# A crystal with a chosen minimum direct gap among crystals that contain hafnium

We search 12 crystals that contain hafnium for one with a minimum direct gap of 4.5 eV within 0.1 eV, calculating the minimum direct gap with PBE in Quantum ESPRESSO 7.5 for one candidate at a time. For each candidate, the mean nearest-neighbour distance is known from earlier calculations and appears in the table below.

```
candidate,mean nearest-neighbour distance (Å)
ZrHfPb2O6 (Cm),2.12
ZrHfO4 (Pban),2.07
HfSnO4 (F-43m),1.94
HfGeSn2O8 (Cm),2.00
HfSi2O6 (C2),1.66
HfSiO4 (Ima2),1.73
Zr3HfSe8 (P-4m2),2.69
HfSnO4 (P-4m2),2.05
SrHfAl2O6 (Imm2),1.97
ZrHfO4 (P2_1/c),2.10
Zr3HfS8 (P1),2.54
Y2HfTiO7 (Cm),1.96
```

In earlier results for crystals that contain hafnium, the minimum direct gap is mostly smaller where the mean nearest-neighbour distance is larger. This guides which candidate we examine next.

The first candidate, HfSnO4 (P-4m2), gives 1.9 eV. Since the result is too low, the next candidate has a smaller mean nearest-neighbour distance. For HfSiO4 (1.73 Å), we obtain 4.5 eV. This crystal is the one sought, and the search ends.